Search for the biaxial strain in the (10-10) plane at which Cd3SeS2 (P-3m1) reaches a given density

For Cd3SeS2 (P-3m1), the biaxial strain in the (10-10) plane is varied until the density comes to 6.03 g/cm³ within 0.01 g/cm³. Runs use UPET with PET-OMat-S. Runs are possible only at 0, +0.5, +1 and +1.5 %.

Starting at 0 %, the result is 6.10 g/cm³.
It is known that stretching a crystal usually lowers its density. As the value so far is too high, +0.5 % is chosen next and yields 6.07 g/cm³.
From a straight line through the last two results, the target lies near +1.17 %. At +1 %, the closest available setting, the result is 6.03 g/cm³.
This meets the target 6.03 g/cm³ within the tolerance. The search ends here, after three runs.